This search goes through 9 single layers, calculating one electron affinity at a time with r2SCAN in GPAW 26.7.0, until one comes within 0.060 eV of 4.703 eV.

For each candidate we already have the band gap from previous calculations:

\begin{tabular}{lr}
\hline
candidate & band gap (eV) \\
\hline
InBr3 & 3.6 \\
Pt2SnSe4S2 & 1.9 \\
Hf3TiS8 & 1.1 \\
PbBi2Te4 & 1.3 \\
Pt2SnS6 & 1.7 \\
Al3Se2S & 2.3 \\
ZrTiSn2S8 & 0.5 \\
ZrPt2Se2S4 & 1.4 \\
Sb2AsPSe8 & 0.7 \\
\hline
\end{tabular}

The choice of candidate is guided by earlier results for single layers, in which a larger band gap mostly came with a smaller electron affinity.

We begin with InBr3. Its electron affinity comes out as 4.105 eV.

The value lies below the target. We therefore choose a crystal with a smaller band gap, namely Pt2SnSe4S2 (1.9 eV), which gives 4.351 eV.

The value falls short of the target, so we go to a smaller band gap. For PbBi2Te4 (band gap 1.3 eV), the result is 4.320 eV.

With PbBi2Te4, the value moved away from the target. The rule of thumb does not hold here, which means the band gap is not all that counts. We continue. Since the result is below the target, we look for a smaller band gap. Sb2AsPSe8, at 0.7 eV, gives 4.732 eV.

The search ends here, as this crystal matches what we were looking for.